**A search over crystals that contain yttrium for a target maximum zone-centre phonon frequency without LO shift**

The goal is a maximum zone-centre phonon frequency without LO shift of 181.34 cm⁻¹, within 20.00 cm⁻¹. The candidates are 12 crystals that contain yttrium. We compute them one by one using PBEsol in VASP. Each candidate comes with a known mean atomic mass. The table shows these values.

| candidate | mean atomic mass (u) |
|---|---|
| YScAlN3 (I4mm) | 34 |
| YF3 (P-3m1) | 36 |
| NaYS2 (R-3m) | 44 |
| NaYO2 (P6_3/mmc) | 36 |
| YMg2 (P6/mmm) | 46 |
| Y2InCu3O6 (C2/m) | 48 |
| YPd2Sn (Heusler) | 105 |
| Y3Sc2AlN6 (P2/m) | 39 |
| YV2InO8 (I-4) | 36 |
| LaYO3 (P-3m1) | 55 |
| YPt2Sn (Heusler) | 149 |
| Y2ScAlN4 (P4mm) | 38 |

Earlier results for crystals that contain yttrium show a trend. Those with a higher mean atomic mass mostly have a lower maximum zone-centre phonon frequency without LO shift. We use this to guide the choice. The first candidate is YV2InO8. Its maximum zone-centre phonon frequency without LO shift comes out at 817.78 cm⁻¹. That is too high. So we want a crystal whose mean atomic mass is higher. We take YPt2Sn, with a mean atomic mass of 149 u. It gives 175.46 cm⁻¹. That is close enough to the target. This crystal is the one, and it took two runs to find.